The volume per atom of Ti3VO8 (Cmmm) should reach 9.783 Å³, within 0.040 Å³. The biaxial strain in the (100) plane needed for this is found from PBEsol calculations in VASP. Calculations are available only at the following settings: -2.4, -1.2, 0, +1.2 and +2.4 %.

A first run is made at +1.2 %. It gives 10.390 Å³. Because stretching a crystal usually gives it more volume and the value so far is too high, -1.2 % is the setting to try next. It gives 9.992 Å³.

A straight line through the last two runs reaches the target at about -2.5 %. The nearest available setting, -2.4 %, gives 9.793 Å³. At -2.4 %, the result of 9.793 Å³ meets the target. In all, three runs were made.

All runs, in the order performed, are collected in the table below.

```
strain (%)	volume per atom (Å³)
1.2	10.390
-1.2	9.992
-2.4	9.793
```